Question: at which strain along [0001] under uniaxial stress does the mean nearest-neighbour distance of B2SbAs (R3m) reach 2.138 Å, within 0.002 Å? Calculations with PBEsol in Quantum ESPRESSO 7.5 answer it. The only available settings are -3, -1.5, 0, +1.5 and +3 %.

Starting at 0 % gives 2.116 Å. Because stretching a crystal usually moves its atoms apart, a value that is too low points to +1.5 % as the next setting. It gives 2.127 Å.

A straight line through the two latest runs hits the target at about +3.0 %. At +3 %, the nearest available setting, the result is 2.139 Å. The target, 2.138 Å, is reached within tolerance, so the search ends here after three runs.